The aim is to find the share of Sb replaced by As at which GaSb (zinc blende) has a density of 5.512 g/cm³ (tolerance 0.020 g/cm³). Calculations were run with LDA in CP2K. The available settings are limited to 0, 25, 50, 75 and 100 %.

Run 1 is at 100 % and gives 5.407 g/cm³.

An undershoot at the very first run, which used the outermost setting, leaves a single direction open. Moving one step in that direction, to 75 %, gives 5.505 g/cm³. This is within the tolerance of the target, so the search ends here.